Ba2GeTe2Se2 (P2_1/m): locating the share of Te replaced by S that yields a chosen density

For Ba2GeTe2Se2 (P2_1/m), the share of Te replaced by S is sought at which the density equals 4.50 g/cm³ to within 0.04 g/cm³. The density is calculated with MACE-MPA-0 using MACE. Only the settings 0, 25, 50, 75 and 100 % were available for the calculations.

The series began at 100 %, with a result of 4.41 g/cm³.

Because the first run was made at the extreme setting and its result was too low, the search can proceed in one direction only. The run at 75 % followed and gave 4.52 g/cm³.

This result falls within the accepted tolerance around the target of 4.50 g/cm³. No further setting was tested.